### Biaxial strain in the (110) plane required for a given volume per atom of SiC (zinc blende)

The aim is to find the biaxial strain in the (110) plane at which the volume per atom of SiC (zinc blende) reaches 10.132 Å³, within 0.020 Å³. This is determined with PBEsol calculations in GPAW. Runs are available at -2.25, -1.5, -0.75 and 0 % and at no intermediate or further settings.

Starting at 0 %, the calculated value is 10.392 Å³.

It is known that stretching a crystal usually gives it more volume. With the current value too high, this points to -0.75 % as the next setting. The run gave 10.262 Å³.

The straight line through the two most recent results crosses the target at about -1.50 %. At -1.5 %, the nearest setting available, the result is 10.136 Å³.

The result is within the tolerance, which ends the search. In total, three runs were needed.